The question is this. Which of 10 crystals of three elements has an effective electron mass of 0.513 mₑ, within 0.010 mₑ? The effective electron mass is calculated for one candidate at a time, with r2SCAN in the unnamed plane-wave code.

We begin with known results. Earlier calculations provide the band gap of each candidate, as listed below.

| candidate | band gap (eV) |
|---|---|
| InPO4 (I4_1/amd) | 4.0 |
| SnSiO4 (F-43m) | 3.8 |
| CeSnO4 (P4/nmm) | 1.3 |
| B4AsP3 (R3m) | 1.2 |
| TiSiC2 (P-4m2) | 0.8 |
| KLuTe2 (R-3m) | 1.7 |
| TaAgO3 (cubic perovskite) | 2.4 |
| Li2SiF6 (P321) | 9.6 |
| Sc2AlN3 (I4/mmm) | 0.7 |
| TiSiO4 (F-43m) | 4.6 |

For crystals of three elements, earlier results indicate that the band gap and the effective electron mass tend to rise together. This informs which candidate to try.

The search starts with TiSiO4, which gives 3.782 mₑ. The result lies above the target. We therefore turn to a crystal with a smaller band gap: Sc2AlN3, at 0.7 eV. Its value is 0.261 mₑ. This is too low. The next candidate should have a larger band gap. We take CeSnO4, with a band gap of 1.3 eV. It gives 0.336 mₑ. A straight line through the last two results puts the target at a band gap of about 2.7 eV. Of the remaining candidates, TaAgO3 comes nearest, at 2.4 eV. It gives 0.360 mₑ. Too low. We move to a larger band gap and select SnSiO4, with 3.8 eV. There the value is 0.508 mₑ. With this result the target is met. The search ends here.